Which of 10 yttrium-doped crystals has a change in volume per atom of 1.262 %, within 0.200 %? This is answered by calculating the change in volume per atom of one candidate at a time, with PBEsol in Quantum ESPRESSO.

Earlier calculations give the distance to the site's neighbours for every candidate, as shown in the following table.

```
candidate   crystal structure                     defect  mean distance to neighbours (Å)
ZrC                 rock salt  Y-doped, cell of 32 atoms                             2.40
SrPd2As2               I4/mmm  Y-doped, cell of 25 atoms                             3.30
ZnO               zinc blende  Y-doped, cell of 32 atoms                             2.13
MgZn2O3                  P3m1  Y-doped, cell of 36 atoms                             2.15
La2MnCoSi2              P-4m2  Y-doped, cell of 24 atoms                             2.95
ZrZn2             cubic Laves  Y-doped, cell of 24 atoms                             3.10
Ba2CuHgO4              P4/mmm  Y-doped, cell of 32 atoms                             2.45
ZrO2                 I4_1/amd  Y-doped, cell of 30 atoms                             2.22
BaPd2As2               I4/mmm  Y-doped, cell of 25 atoms                             3.38
NbW2              cubic Laves  Y-doped, cell of 24 atoms                             3.16
```

Among yttrium-doped crystals, earlier results suggest that the change in volume per atom mostly falls as the distance to the site's neighbours rises. The search uses this to choose the next candidate. The first candidate is Y-doped SrPd2As2, and its change in volume per atom comes out as −1.434 %. To bring the result up, the search picks a crystal with a smaller distance to the site's neighbours: Y-doped Ba2CuHgO4 (2.45 Å). It gives −2.836 %. Contrary to the rule of thumb, Y-doped Ba2CuHgO4 moved the result away from the target. The distance to the site's neighbours alone does not decide the outcome, and the search goes on. To bring the result up, the search picks a crystal with a smaller distance to the site's neighbours: Y-doped ZnO (2.13 Å). It gives 3.390 %. A linear estimate from the last two results places the target near a distance to the site's neighbours of 2.24 Å. The closest remaining candidate is Y-doped ZrO2, at 2.22 Å. It gives 2.039 %. To bring the result down, the search picks a crystal with a larger distance to the site's neighbours: Y-doped ZrC (2.40 Å). It gives 1.184 %. With this result the search is complete. It took five runs in total.